For LaLuAl2O6 (I-42m), the biaxial strain in the (100) plane is sought at which the volume per atom comes to 10.160 Å³ (within 0.030 Å³). The runs use PBEsol in the unnamed plane-wave code. The accessible settings are limited to -2.4, -1.2, 0, +1.2 and +2.4 %.

Starting at 0 %, the result is 10.326 Å³. -2.4 % is chosen next, because the value is too high and stretching a crystal usually gives it more volume. It gives 10.006 Å³. By a straight line through the last two points, the target lies at about -1.2 %. -1.2 % is nearest and gives 10.165 Å³. This matches the target of 10.160 Å³ within the tolerance, so the search ends after three runs.

In order, the runs were as follows.

| strain (%) | volume per atom (Å³) |
|---|---|
| 0 | 10.326 |
| -2.4 | 10.006 |
| -1.2 | 10.165 |